For ZrHfSe4 (single layer), the strain along a shortest lattice vector under uniaxial stress is sought at which the ionisation energy equals 5.506 eV to within 0.004 eV. The ionisation energy is calculated with PBEsol using VASP. The accessible settings are limited to -3, -1.5, 0, +1.5 and +3 %, and the answer is therefore confined to these values.

A first calculation was made at 0 %. It gave 5.487 eV.

As the value is too low and the direction is not yet known, a second point was calculated at +3 %. The result was 5.505 eV. The result agrees with the target of 5.506 eV within the tolerance, so no further runs are needed. The search took two runs.